The density of W3MoS8 (R3m) as a function of biaxial strain in the (0001) plane

Calculations with GFN1-xTB in tblite 0.8.0 are used to answer one question: at which biaxial strain in the (0001) plane does W3MoS8 (R3m) reach a density of 7.524 g/cm³, within 0.010 g/cm³? Runs can only be made at -2.25, -1.5, -0.75 and 0 %.

At 0 %, the starting point, the value comes out as 7.346 g/cm³. Here the result is too low. Since stretching a crystal usually lowers its density, we can tell where to look rather than guess. The next run uses −0.75 %, and it yields 7.436 g/cm³. The last two runs define a straight line. It meets the target at about −1.48 %, so we take the nearest setting, −1.5 %. The result is 7.528 g/cm³. This is within the tolerance of the target, so the search ends after three runs.